Target: an effective electron mass of 1.22 mₑ within 0.01 mₑ, among 12 crystals that contain magnesium. Each candidate is calculated in turn with PBEsol in VASP.

Below are the band gaps of all candidates, as calculated earlier.

| candidate | structure | band gap (eV) |
|---|---|---|
| Mg3Zn3Te5Se | P31m | 1.022 |
| MgZn4S5 | R3m | 2.179 |
| Mg2SiSnN4 | Aem2 | 1.446 |
| Ca2MgSe3 | Cc | 2.856 |
| Ca2MgSO6 | Fm-3m | 2.869 |
| Mg4GeSnSe4O4 | Cm | 0.435 |
| Mg3Zn3Se2S4 | R3 | 2.083 |
| MgHfAl2O6 | P4/mmm | 2.127 |
| Mg2Zn2Te2SeS | Pm | 1.091 |
| Mg2HgSeS2 | Imm2 | 1.278 |
| Mg2CdO3 | P-3m1 | 2.020 |
| Rb2MgC2O6 | R-3m | 4.151 |

Earlier results for crystals that contain magnesium show that a larger band gap mostly goes with a larger effective electron mass. This guides the choice of candidates.

Candidate 1 is Ca2MgSO6, with an effective electron mass of 0.48 mₑ. Below the target, so a larger band gap is tried next. Rb2MgC2O6, at 4.151 eV, gives 1.22 mₑ. Close enough to 1.22 mₑ, so this is the crystal sought.